Here we look for a crystal among 9 crystals that contain tantalum with a formation energy of -1.915 eV/atom, within 0.100 eV/atom, calculating the formation energy with PBEsol in VASP candidate by candidate.

For every candidate, the mean atomic mass is known in advance. Here it is:

```
candidate  structure  mean atomic mass (u)
HfTaVC3         P3m1                    74
LiTaSiO5        C2/c                    37
Ta3Al3As8        P-6                    87
Ta2NbVO8        C222                    53
Hf5TaN6         P2/m                    96
TaNb4N5         I4/m                    62
TaMo2B6         R-3m                    49
TaNbRu2      Heusler                   119
YTaGe2O6       Fm-3m                    51
```

For crystals that contain tantalum, earlier results point to a simple pattern: the mean atomic mass and the formation energy tend to rise together. A higher mean atomic mass mostly means a higher formation energy, and the choice follows from that.

The first candidate is TaNbRu2, and its formation energy comes out as -0.205 eV/atom. Since the result is above the target, a crystal with a lower mean atomic mass comes next. HfTaVC3, at 74 u, gives -0.718 eV/atom. That is above the target. Next comes YTaGe2O6, with a lower mean atomic mass of 51 u, and it gives -1.976 eV/atom. That is close enough to -1.915 eV/atom, which makes this the crystal the search was after.